### The electronic permittivity of crystals that contain oxygen: selecting a candidate with a desired value

The search covers 12 crystals that contain oxygen, of which one with an electronic permittivity of 4.199, to within 0.100, is required. Each candidate is calculated individually with PBEsol in Quantum ESPRESSO. Earlier calculations provide the minimum direct gap for every candidate, as given in the following table.

\begin{tabular}{lrr}
\hline
candidate & structure & minimum direct gap (eV) \\
\hline
SiO2 & I-42d & 5.8 \\
SiGeO4 & P2\_12\_12 & 3.3 \\
Hf3SnO8 & P-4m2 & 2.6 \\
LaAlO3 & Imma & 3.8 \\
KBe2BO3F2 & R32 & 6.2 \\
ZrHfO4 & I4\_1/a & 4.3 \\
YH3O3 & P6\_3 & 4.0 \\
NaNbO3 & R3c & 2.7 \\
Li2ZrO3 & C2/c & 3.9 \\
GeO2 & Fd-3m & 2.8 \\
SrZrO3 & cubic perovskite & 3.6 \\
Ba2ZrHfO6 & Fm-3m & 3.4 \\
\hline
\end{tabular}

In earlier results for crystals that contain oxygen, the minimum direct gap and the electronic permittivity mostly move in opposite directions, those with a larger minimum direct gap having a lower electronic permittivity. This serves as a guide to the choice.

1. The first candidate is LaAlO3, for which the electronic permittivity comes out as 4.753.
2. To lower the result, the search moves to a larger minimum direct gap, selecting YH3O3 (4.0 eV). The value obtained is 3.479.
3. Being too low, this value points to a crystal with a smaller minimum direct gap. Li2ZrO3, with 3.9 eV, is calculated next and gives 4.200.

After three runs, Li2ZrO3 is found to meet the target, with 4.200.